**Mean nearest-neighbour distance of YTaO4 (P2/c) as a function of biaxial strain in the (001) plane**

At which biaxial strain in the (001) plane does the mean nearest-neighbour distance of YTaO4 (P2/c) come to 1.9563 Å, within 0.0010 Å? Calculations with PBEsol, performed in VASP, are used to answer this. Calculations are available only at the following settings: -3.6, -2.4, -1.2 and 0 %.

The starting point is 0 %. The result there is 1.9781 Å. The value so far is too high. Since stretching a crystal usually moves its atoms apart, the next run uses −1.2 %, which gives 1.9737 Å. The direction was correct but the step too short. Continuing to −2.4 % gives 1.9660 Å. The linear estimate based on the last two runs is approximately −3.9 %. The closest setting that can be used is −3.6 %, and it yields 1.9556 Å. The result agrees with the target of 1.9563 Å within the tolerance, so no further runs are needed.